**Search over the share of Pt replaced by Ag for a target lattice parameter a of Pt (fcc)**

For Pt (fcc), the share of Pt replaced by Ag was varied to bring the lattice parameter a to 4.051 Å, within 0.007 Å. Each run was a PBEsol calculation in VASP. Runs were possible only at the settings 0, 25, 75 and 100 %, so the calculations were limited to these values.

The search began at 25 %, with a result of 3.938 Å.

The value was below the target. Since one run could not show the direction, a second run was made at 0 %, which gave 3.916 Å.

Since the last step went in the wrong direction, the next run was made on the other side, at 75 %, and gave 4.009 Å.

The change went the right way but fell short of the target, so I went further, to 100 %. It gave 4.051 Å.

With 4.051 Å at 100 %, the target was met after four runs.